Using SevenNet-0 in SevenNet, runs on Si3Ge2Sn (P3m1) are made at several values of biaxial strain in the (10-10) plane until the strain normal to the plane comes to 1.75 %, within 0.30 %. It should be recorded that runs were possible at -2.4, -1.2, +1.2 and +2.4 % and at no other settings.

Starting at +1.2 %, the calculation yielded -1.11 %. The present result is too low, and because a crystal that is stretched in a plane usually gets thinner across it, the appropriate side of the range is clear. The next run, at -1.2 %, returned 1.16 %. The target was approached but not reached. The next run was therefore made further along, at -2.4 %, and it gave 2.45 %. No available setting gives a result within the tolerance. The two settings on either side of the target of 1.75 % are -2.4 % and -1.2 %, and the closer of them is -1.2 %, which gave 1.16 %. Linear interpolation between their results indicates a setting of about -1.7 %.